## Search among crystals that contain calcium for a given longitudinal speed of sound

Question: which of 10 crystals that contain calcium has a longitudinal speed of sound of 4.0 km/s, within 0.2 km/s? The longitudinal speed of sound is calculated with PBE in VASP 6.6.1, one candidate at a time. Earlier calculations give the following values of the mean nearest-neighbour distance for the candidates.

```
candidate    structure  mean nearest-neighbour distance (Å)
Cs2Ca2BrCl5     I4/mmm                                2.974
CaCd2P2          P-3m1                                2.713
Ca6BiSbN2        Fm-3m                                2.650
CaCdPCl           Pmm2                                2.628
BaCaZr2O6        Fm-3m                                2.266
CaO          rock salt                                2.420
CaTi2PbO6         Pmm2                                1.973
Ca3PI3           Pm-3m                                3.102
CaMg2N2          P-3m1                                2.228
CaLu2S4         spinel                                2.696
```

In earlier results for crystals that contain calcium, mean nearest-neighbour distance and longitudinal speed of sound mostly move in opposite directions, with a larger mean nearest-neighbour distance corresponding to a lower longitudinal speed of sound. Candidates are chosen accordingly.

The search begins with CaTi2PbO6, for which the calculated longitudinal speed of sound is 4.8 km/s. Above target, so the next choice is CaMg2N2, with a larger mean nearest-neighbour distance of 2.228 Å. It yields 8.3 km/s. The result for CaMg2N2 moved away from the target, against the rule of thumb. The mean nearest-neighbour distance is therefore not all that counts. The search continues. Since the result exceeds the target, the search turns to Ca3PI3, whose mean nearest-neighbour distance is larger, at 3.102 Å. Its result is 3.9 km/s. With a deviation from 4.0 km/s inside the tolerance, this crystal is the one sought.